# Searching over the share of Al replaced by In to reach a target lattice parameter a for Al6SbAs3P2 (Cm)

We searched for the share of Al replaced by In at which Al6SbAs3P2 (Cm) had a lattice parameter a of 6.9406 Å, allowing a deviation of 0.0300 Å. All runs used r2SCAN in the unnamed code. We could only run calculations at 0, 16.7, 66.7, 83.3 and 100 %, so we limited the search to these settings.

We started at 66.7 % and got 7.2796 Å.

Too high. One run did not tell us the direction, so we made a second one at 0 % and got 6.9516 Å.

That was close enough, and the search ended here.